Which of 8 crystals of space group P4/mmm that contain sulfur has an elastic constant C13 of 25.8 GPa, within 2.0 GPa? We calculated the elastic constant C13 with MACE-MPA-0 in MACE, one candidate at a time. We list below the formation energy of each candidate. The values come from earlier calculations.

```
candidate  formation energy (eV/atom)
BaGeSO2                         −1.54
BaPbSO2                         −1.40
La2Ti2SO5                       −3.00
Pb4Te2SeS                       −0.44
BaSnSO2                         −1.71
PrTiSO2                         −2.55
YPbPS                           −1.01
BaSiSO2                         −1.73
```

Among crystals of space group P4/mmm that contain sulfur, a higher formation energy mostly goes with a lower elastic constant C13, according to earlier results. This trend guided the search.

The first candidate is Pb4Te2SeS. Its elastic constant C13 is 15.0 GPa. To raise the result, we chose YPbPS, whose formation energy is lower (−1.01 eV/atom). This gives 25.7 GPa. This is the crystal that was sought.